Which of 12 films with (110) faces that contain sulfur has a work function of 5.01 eV, to within 0.10 eV? The work function is calculated for one candidate at a time, with PBEsol in VASP. The following table gives the mean nearest-neighbour distance for each candidate, as found in earlier calculations.

```
candidate       crystal structure                     film  mean nearest-neighbour distance (Å)
Si4SO7(110)                     –   12 Å, S at the surface                               1.7885
PdPtS2(110)                  Pmm2                    6.0 Å                               2.2501
TaTe3S(110)                     –    9 Å, S at the surface                               2.6253
RuS2(110)                    Pa-3                    5.9 Å                               2.1812
LuS(110)                rock salt                   11.3 Å                               2.6167
PbS(110)                rock salt                   10.4 Å                               2.8352
LaSc2S3(110)                    –  11 Å, La at the surface                               2.5568
PbSnS2(110)                P4/mmm                   14.6 Å                               2.7581
NiS2(110)                    Pa-3                    7.8 Å                               2.1239
PtReTe2S2(110)               Imm2                   15.3 Å                               2.4299
CeS(110)                rock salt                    7.9 Å                               2.7501
Eu2TeS(110)                P4/mmm                    9.1 Å                               2.9359
```

To guide the choice, we rely on earlier results for films with (110) faces that contain sulfur: where the mean nearest-neighbour distance is larger, the work function is mostly smaller. The search begins with PdPtS2(110), for which the result is 5.47 eV. To bring the value down, we pick a crystal with a larger mean nearest-neighbour distance: PtReTe2S2(110), at 2.4299 Å. This gives 5.03 eV. That is within the tolerance, so the search ends here after two runs.